**Finding the biaxial strain in the (0001) plane that gives AlIn3O6 (R3) the strain normal to the plane I want**

The aim is to locate the biaxial strain in the (0001) plane for which the strain normal to the plane of AlIn3O6 (R3) comes to 1.5 % within 0.1 %, using PET-OMat-S in UPET. Only -1.6, -0.8, +0.8 and +1.6 % are available as settings for the runs.

A first calculation at +1.6 % comes out at -1.3 %. The value so far is too low, and since a crystal that is stretched in a plane usually gets thinner across it, the next setting to try is -0.8 %, which gives 0.7 %.

Following a linear estimate based on the last two runs, the target lies near -1.76 %. The nearest available choice, -1.6 %, gives 1.5 %. The result is within the tolerance, which ends the search after three runs.